The search covers 11 crystals of two elements. The goal is a band gap of 3.60 eV within 0.30 eV, calculated for each candidate in turn with HISS in the unnamed plane-wave code. All calculations use geometries relaxed beforehand with HSE06. For each candidate you already know the mean atomic mass, as listed here.

```
candidate          mean atomic mass (u)
SiO2 (C222_1)                        20
MoO2 (fluorite)                      43
CaO2 (C2/c)                          24
SiSe2 (C222_1)                       62
BeO (P4_2/mnm)                       13
ZnSe (P6_222)                        72
In2O3 (R-3c)                         56
Sn2Te5 (C2/m)                       125
TeO2 (P2_12_12_1)                    53
GeSe2 (I-42d)                        77
ZnTe (P6_422)                        96
```

Past results for crystals of two elements guide the search. In these crystals a higher mean atomic mass mostly means a smaller band gap.

1. First you compute BeO and get 10.37 eV.
2. To bring the value down, you take ZnTe, with a higher mean atomic mass (96 u), and obtain 1.67 eV.
3. A straight line through the two latest results reaches the target at a mean atomic mass of about 78 u. The best match left is GeSe2 (77 u), and it yields 3.00 eV.
4. Joining the last two results by a straight line, you expect the target at a mean atomic mass of about 68 u. You pick ZnSe, at 72 u, and get 2.10 eV.
5. ZnSe goes against the rule of thumb and takes the value further from the target. Clearly the mean atomic mass alone does not decide, and you carry on. Since the value falls short of the target, In2O3 comes next, with a lower mean atomic mass of 56 u. It gives 3.78 eV.

That matches the target of 3.60 eV, and the search ends after five runs.